Among 14 crystals that contain arsenic, we look for one whose minimum direct gap comes to 1.3 eV, allowing 0.2 eV either way. We calculate the minimum direct gap with PBE0@PBE in GPAW 26.7.0, one crystal at a time. Before these calculations, the crystal structures had been relaxed with PBE. To guide the search, we can use the mean atomic mass, which is known for all candidates. Here it is:

| candidate | structure | mean atomic mass (u) |
|---|---|---|
| AlGa4As5 | I-4 | 68.0 |
| AlGaInAs3 | Imm2 | 72.7 |
| BAs | zinc blende | 42.9 |
| Al2Ga3As5 | Imm2 | 63.8 |
| AlB2AsP2 | P3m1 | 30.9 |
| K2Sn2SbAs | P3m1 | 85.4 |
| Li3AsO4 | Pnma | 20.0 |
| SiAs2O5 | Cmc2_1 | 32.2 |
| AlAs | wurtzite | 51.0 |
| Al5GaAs6 | P31m | 54.5 |
| Al2GaAsP2 | P3m1 | 43.4 |
| GaAlAs2 | R3m | 61.6 |
| Ga8As3P5 | Pm | 58.6 |
| Al4SbAsP2 | Pmm2 | 45.8 |

When we choose among the candidates, a pattern from earlier results helps. In crystals that contain arsenic, those with a higher mean atomic mass mostly have a smaller minimum direct gap.

1. The first candidate is Al2GaAsP2. Its minimum direct gap comes out as 3.0 eV.
2. Since the value exceeds the target, the next candidate should have a higher mean atomic mass. The calculation for Al2Ga3As5, whose mean atomic mass is 63.8 u, gives 2.0 eV.
3. Joining the last two results with a straight line points to a mean atomic mass near 78.1 u. We choose AlGaInAs3, whose mean atomic mass of 72.7 u is closest, and get 1.6 eV.
4. If we draw a straight line through the last two results, it reaches the target at a mean atomic mass of roughly 79.4 u. The closest remaining candidate is K2Sn2SbAs (85.4 u), which gives 0.9 eV.

Here the search stops without a result. If we follow the rule that guided it and look at the values gathered so far, the mean atomic mass we are after should be between 72.7 u and 85.4 u. No untried candidate sits inside those bounds. Of all the crystals we computed in four runs, AlGaInAs3 came closest, with a value of 1.6 eV.